**Finding among crystals of space group P4/mmm that contain cobalt a crystal with a target mean nearest-neighbour distance**

Out of 12 crystals of space group P4/mmm that contain cobalt, the aim was to find one with a mean nearest-neighbour distance of 2.461 Å, allowing 0.020 Å. Candidates were calculated one after another with PBE in VASP.

For every candidate, the mean atomic mass had been known beforehand. The table below gave it.

```
candidate,mean atomic mass (u)
TiTaCo2,86.7
AlCo2Ir,84.3
Al5Co2Cu3,44.3
La2FeCoO6,48.9
CdCoO2,50.8
NbCo6Mo,67.8
FeCo7,58.5
Co2PtRuSi8,53.2
LiCoO2,24.5
Al6Co2Pt,52.8
Lu2Ga8Co,87.9
MnAl2Co,42.0
```

The choice was guided by earlier results for crystals of space group P4/mmm that contain cobalt: among them, a higher mean atomic mass mostly came with a larger mean nearest-neighbour distance.

For the first candidate, Co2PtRuSi8, the calculation gave 2.347 Å. The last value fell short of the target, so FeCo7, with its higher mean atomic mass of 58.5 u, was calculated next, giving 2.472 Å. The value was close enough to 2.461 Å, and the search stopped with this crystal.